# Tuning the mean nearest-neighbour distance of In3Sb3Te8Se (Cm) by varying the share of Te replaced by S

The question is at which share of Te replaced by S the mean nearest-neighbour distance of In3Sb3Te8Se (Cm) reaches 2.7733 Å, within 0.0100 Å. I answered it with MACE-MPA-0+D3(BJ) calculations in MACE. We can run the calculations at 0, 37.5, 50, 75 and 100 % and at no other setting.

Starting at 75 %, the result is 2.6800 Å. This falls short of the target. A second run at 37.5 % is needed to see which way to move, and it gives 2.7773 Å. That meets the target within the tolerance, and the search ends there. Between the calculated points, 2.7733 Å would be hit at about 39.0 %.